Which of 11 crystals of space group Amm2 that contain nickel has a maximum zone-centre phonon frequency without LO shift of 279.41 cm⁻¹, within 20.00 cm⁻¹? We calculate the maximum zone-centre phonon frequency without LO shift one candidate at a time with MACE-MPA-0 in MACE. Earlier calculations give the volume per atom of each candidate, as the following table lists.

| candidate | volume per atom (Å³) |
|---|---|
| Y2Fe5Ni5 | 14.346 |
| Ni3PdSi4 | 12.172 |
| Al3CoNiCu | 12.500 |
| La2AlGa3Ni2 | 20.260 |
| LiNi3Cu3Ge | 11.701 |
| Fe3CoNi2B6 | 7.816 |
| MnFe3Ni2B6 | 7.821 |
| Al2Ni2CuAg | 15.659 |
| FeNiB | 8.974 |
| CoNi3Pd2 | 12.573 |
| NaLaNi2O4 | 14.135 |

We let earlier results guide the choice: for crystals of space group Amm2 that contain nickel, the maximum zone-centre phonon frequency without LO shift is mostly lower where the volume per atom is larger.

First we compute LiNi3Cu3Ge and find a maximum zone-centre phonon frequency without LO shift of 416.82 cm⁻¹. Since the value is too high, we choose Y2Fe5Ni5, with a larger volume per atom of 14.346 Å³, and obtain 288.24 cm⁻¹. With this the target 279.41 cm⁻¹ is reached, and this crystal is our answer. The search uses two runs.